Among 13 films with (11-20) faces, we searched for one with a surface energy of 0.43 J/m², within 0.10 J/m², calculating the surface energy with PBEsol in Quantum ESPRESSO for one candidate at a time.

The following table lists the candidates together with their mean nearest-neighbour distance, taken from earlier calculations.

```
candidate          crystal structure    film  mean nearest-neighbour distance (Å)
ScGaN2(11-20)                    R3m   6.6 Å                               1.9322
CaAlInO4(11-20)                  R3m   6.8 Å                               1.9618
Hg2AsI(11-20)                    R3m   6.8 Å                               2.5852
Nb2CoCuSn2(11-20)               P3m1   4.3 Å                               2.5825
KYF4(11-20)                     R-3m   7.9 Å                               2.2360
WMo3N4(11-20)                  P-6m2   4.3 Å                               2.0549
La3YO6(11-20)                   P3m1   5.8 Å                               2.2209
TaN(11-20)                   WC type   7.3 Å                               2.1325
TaNbC(11-20)                    P3m1   7.8 Å                               2.1107
AlAs(11-20)                 wurtzite  18.0 Å                               2.4417
Zn2TeSe(11-20)                  P3m1   4.1 Å                               2.4179
NiSb(11-20)                NiAs type   3.9 Å                               2.4718
TiO(11-20)                   WC type   4.2 Å                               2.0318
```

Candidates were chosen according to earlier findings for films with (11-20) faces, in which a larger mean nearest-neighbour distance mostly accompanied a lower surface energy.

1. The search started with La3YO6(11-20) and obtained 1.18 J/m².
2. As the result was too high, Zn2TeSe(11-20) followed, with a larger mean nearest-neighbour distance of 2.4179 Å. It gave 0.26 J/m².
3. This result was too low, so a crystal with a smaller mean nearest-neighbour distance was taken next: KYF4(11-20), with 2.2360 Å, gave 0.40 J/m².

This value fell within the tolerance, so the crystal was accepted and the search was concluded.